Which of the crystals of two elements meets a set shear modulus

Target: a shear modulus of 104 GPa, within 5 GPa, from a pool of 10 crystals of two elements. Each run covers one candidate, using optB88-vdW in SIESTA.

Known values of the volume per atom, taken from earlier calculations, are given for all candidates in the table.

| candidate | volume per atom (Å³) |
|---|---|
| ZrO2 (fluorite) | 11.178 |
| GeO2 (P4_2/mnm) | 9.938 |
| BP (P6_3/mmc) | 16.366 |
| IrO2 (Pa-3) | 9.901 |
| AlCo (CsCl type) | 11.734 |
| Cu2O (Pn-3m) | 13.270 |
| Al3Co (Cu3Au type) | 13.793 |
| PtSe2 (CdI2 type) | 22.228 |
| HgF2 (fluorite) | 14.732 |
| SiO2 (P4_2/mnm) | 8.111 |

Guiding the search is a trend seen earlier in crystals of two elements, whose members with a larger volume per atom mostly show a lower shear modulus.

We start with BP, which gives 48 GPa. Too low. Moving to a smaller volume per atom, we try Cu2O (13.270 Å³) and get 4 GPa. With Cu2O, the value moved away from the target despite the rule of thumb. Since volume per atom does not settle it alone, the search continues. Since the result falls short, the next pick has a smaller volume per atom: SiO2 at 8.111 Å³, yielding 192 GPa. The linear estimate from the last two results is a volume per atom of about 10.526 Å³. GeO2, with 9.938 Å³, is nearest among those left and gives 104 GPa. The search is therefore over: this crystal meets 104 GPa.